### Matching a target mean nearest-neighbour distance within crystals of four elements

Which of 9 crystals of four elements has a mean nearest-neighbour distance of 2.5990 Å, within 0.0200 Å? I calculate the mean nearest-neighbour distance with SevenNet-l3i5 in SevenNet, one candidate at a time. The table below lists the mean atomic mass of each candidate, which is already known.

| candidate | structure | mean atomic mass (u) |
|---|---|---|
| HfTiW2Si4 | Pmm2 | 88.30 |
| Si12SnPbC2 | R3m | 42.93 |
| HfCd4SnO8 | P2/m | 62.49 |
| Cu5Ag7Sn3Sb | Pmm2 | 96.92 |
| NiCu2PdSn4 | P-3m1 | 95.88 |
| Li2NbSbS6 | R-3 | 42.09 |
| YSc2In2N5 | Cm | 47.85 |
| MgZnSn2O6 | R3 | 42.31 |
| Ti3NbCN3 | P4mm | 36.32 |

For crystals of four elements, earlier results link a higher mean atomic mass to a larger mean nearest-neighbour distance in most cases. I pick candidates with this in mind.

The first candidate is YSc2In2N5, with a mean nearest-neighbour distance of 2.2792 Å. The result is below the target. Next is HfTiW2Si4, with a higher mean atomic mass of 88.30 u, which gives 2.5892 Å. That matches the target of 2.5990 Å within the tolerance, and I stop after two runs.